Screening crystals that contain bromine for a target maximum zone-centre phonon frequency without LO shift

Calculations with SevenNet-0 in SevenNet are carried out on 11 crystals that contain bromine, one at a time, to find one with a maximum zone-centre phonon frequency without LO shift of 359 cm⁻¹, within 10 cm⁻¹.

Earlier calculations provide the volume per atom for every candidate, as summarised in the following table.

| candidate | volume per atom (Å³) |
|---|---|
| Sr2Br2O (Cmmm) | 27.5 |
| Na6IBrO2 (P4/mmm) | 20.3 |
| Rb2SrSnBr6 (P2_1/c) | 39.4 |
| Ag3Br2Cl (P-3m1) | 24.2 |
| Cd3Br4F2 (I4/mmm) | 31.4 |
| Ca2PbBr6 (P-3m1) | 31.9 |
| CsRb3Br2Cl2 (I4/mmm) | 42.0 |
| CsKBrNO8 (I-4m2) | 18.0 |
| K2Au2I3Br3 (Fmm2) | 38.4 |
| Cs2LiInBr6 (Fm-3m) | 34.1 |
| NaBr (rock salt) | 27.4 |

Among crystals that contain bromine, a larger volume per atom has mostly been found together with a lower maximum zone-centre phonon frequency without LO shift in earlier results, and the search is directed accordingly. For Ag3Br2Cl, the first crystal considered, the calculation gives 147 cm⁻¹. The value lies below the target. The search therefore moves to CsKBrNO8, whose volume per atom of 18.0 Å³ is smaller, and obtains 905 cm⁻¹. From the last two results, a linear estimate indicates a volume per atom of approximately 22.5 Å³. The next candidate is therefore Na6IBrO2 (20.3 Å³), with the result 365 cm⁻¹. This crystal meets the criterion, and no further candidates need to be examined.